### A target volume per atom among crystals of space group Cmcm

Here we search among 14 crystals of space group Cmcm for one with a volume per atom of 13.201 Å³, within 0.600 Å³. Each candidate is calculated in turn with PET-OMat-S+D3(BJ) in UPET. The table below lists the known mean atomic mass of each candidate.

| candidate | mean atomic mass (u) |
|---|---|
| CrAsO4 | 31.8 |
| La3NbO7 | 56.5 |
| CrPO4 | 24.5 |
| PbZrO3 | 69.3 |
| WMo3S8 | 60.7 |
| VCrO4 | 27.8 |
| K2NiAs2 | 57.3 |
| CuAgSe | 83.5 |
| CsCu2Cl3 | 61.1 |
| Ag2S | 82.6 |
| CrSbO4 | 39.6 |
| LiTaO3 | 47.2 |
| AgAuS | 112.3 |
| Al2SiO5 | 20.3 |

Among crystals of space group Cmcm, a higher mean atomic mass has mostly gone together with a larger volume per atom in earlier results. This helps us decide which candidate to try.

WMo3S8 goes first, with a volume per atom of 17.536 Å³.

Too high, so we move to a lower mean atomic mass and try CrSbO4 (39.6 u). Its result is 12.498 Å³.

The straight line through the last two results meets the target at a mean atomic mass of about 42.5 u, so LiTaO3, with 47.2 u, comes next. It gives 13.929 Å³.

The results so far and the rule that guided the search indicate that the crystal we are after should have a mean atomic mass between 39.6 u and 47.2 u. None of the untried candidates falls in that range, so the search ends here without a match. The closest result was that of CrSbO4, at 12.498 Å³.